Among 12 crystals that contain calcium, the search is for a crystal with a minimum direct gap of 5.03 eV, allowing 0.20 eV. Each candidate's minimum direct gap is computed in turn with PBE in GPAW. The following table gives the volume per atom for every candidate, taken from earlier calculations.

| candidate | structure | volume per atom (Å³) |
|---|---|---|
| SrCaPt3O8 | R3m | 14.134 |
| BaCaYNbO6 | F-43m | 14.870 |
| CaReH9 | P6_3/mmc | 8.277 |
| SrCaMg2H8 | P-3m1 | 16.664 |
| CaF2 | Pnma | 12.930 |
| Ca2Li2SbAs | P4mm | 29.893 |
| CaZnF4 | I4_1/a | 13.371 |
| CaHgPbSe3 | P-6 | 36.469 |
| CaCO3 | R-3c | 12.691 |
| Ca2ZrHfS6 | R3 | 23.912 |
| CaHfO3 | cubic perovskite | 13.998 |
| CaHfTa2O8 | P2 | 12.739 |

For crystals that contain calcium, earlier work suggests a general tendency: where the volume per atom is larger, the minimum direct gap is mostly smaller. The search makes use of this. For CaF2, the first crystal examined, the result is 7.45 eV. Since the value is too high, the next candidate should have a larger volume per atom. Ca2ZrHfS6, with 23.912 Å³, gives 1.60 eV. The target should lie near a volume per atom of 17.473 Å³, by a straight line through the last two results. SrCaMg2H8 has 16.664 Å³, the nearest value left. The calculation gives 2.52 eV. The last result lies below the target, which points to a crystal with a smaller volume per atom. CaZnF4, at 13.371 Å³, produces 5.12 eV. This crystal is therefore the one sought, and the search ends here.